# Finding a crystal with a chosen ionisation energy among films with (010) faces

I searched 10 films with (010) faces for an ionisation energy of 5.5 eV, allowing 0.1 eV either way, calculating one candidate at a time with AM05 in SIESTA 5.4.2. The geometries were relaxed with r2SCAN in a separate step before I ran these calculations. Earlier calculations give the band gap for all candidates. I list them below.

| candidate | crystal structure | film | band gap (eV) |
|---|---|---|---|
| OsP2(010) | Pnnm | 14.7 Å | 0.536 |
| LiBO2(010) | P2_1/c | 4.4 Å | 5.660 |
| ZnSiAsP(010) | Cc | 3.9 Å | 1.298 |
| Ge2Sb2Te5(010) | Cm | 6.0 Å | 0.703 |
| Y2Si2O7(010) | P2_1/c | 10.8 Å | 4.362 |
| Al4GaSb5(010) | Imm2 | 10.9 Å | 0.599 |
| ZrTiO4(010) | P2_1/m | 7.7 Å | 3.721 |
| Pb3TeSe2(010) | C2/c | 13.2 Å | 0.816 |
| Si2Ge3Sn(010) | Imm2 | 12.1 Å, H-capped | 0.704 |
| Ta2O5(010) | Pmmn | 6.5 Å | 1.745 |

For films with (010) faces, the earlier data suggest a pattern: the band gap and the ionisation energy mostly rise together. So when I needed a higher ionisation energy, I looked at candidates with a larger band gap.

First I calculated Si2Ge3Sn(010) and got 4.0 eV. Too low. I picked ZrTiO4(010) next, with a larger band gap of 3.721 eV, and obtained 7.2 eV. From a linear estimate through the last two results, the target lies near a band gap of 2.118 eV. The closest remaining candidate is Ta2O5(010), at 1.745 eV. It gave 5.4 eV. Since this result is within the tolerance, I stopped here. This is the crystal the search was for.